The task is to find the share of Sn replaced by Ga at which SnS (Pnma) has a distance to the site's neighbours of 2.435 Å. A result within 0.008 Å counts. We use rev-vdW-DF2 in VASP. We can only run the calculation at a fixed set of settings. These are 0, 6.25, 12.5 and 25 %.

Run one, at 12.5 %, gives 2.452 Å. The value is above the target. With a single point we cannot yet see the direction. We try 25 %. The result is 2.432 Å. That is within the tolerance, so the search ends. If we interpolate between runs, the exact value of 2.435 Å falls at about 23.12 %.